A search was undertaken among 12 crystals that contain tungsten for a transverse speed of sound of 1.747 km/s, within 0.050 km/s. Candidates are treated individually, with SevenNet-0 in SevenNet 0.13.0. The candidates and their mean nearest-neighbour distances, as known from earlier calculations, are summarised below.

```
candidate  structure  mean nearest-neighbour distance (Å)
WMoSiN          Pmm2                                2.293
ZrHfW2C4        C2/m                                2.220
Nb2W2C3       I4/mmm                                2.158
W5Mo3             P2                                2.703
RhW          WC type                                2.748
HfTa2W4N7       C2/m                                2.122
Cr2PtW          Ama2                                2.463
TiTaW2         F-43m                                2.784
Nb4WMo5       P4/mmm                                2.789
Li2HfWO6          R3                                1.978
NbW2          I4/mmm                                2.745
NbW2CN2         P3m1                                2.156
```

For crystals that contain tungsten, a larger mean nearest-neighbour distance has mostly been accompanied by a lower transverse speed of sound in earlier results. This relation is used to direct the search. The first candidate is Li2HfWO6, whose transverse speed of sound comes out as 3.237 km/s. The result lies above the target. Accordingly, RhW was selected, whose mean nearest-neighbour distance of 2.748 Å is larger. Its calculation yielded 1.797 km/s. This crystal meets the requirement, and the search is accordingly closed.